I wanted to find the biaxial strain in the (0001) plane at which GeBi3SbTe7 (P3m1) has a density of 7.24 g/cm³ (tolerance 0.01 g/cm³), so I ran VASP 6.6.1 with r2SCAN+rVV10 at several settings. I can't choose the setting freely. The runs can be done at -1.2, 0, +1.2 and +2.4 % and at no other values.

Starting at 0 %, I got a value of 7.16 g/cm³.
The last result was too low, and since stretching a crystal usually lowers its density, −1.2 % was the sensible next setting. That run gave 7.24 g/cm³.
This is close enough to 7.24 g/cm³, and the search ended with that run.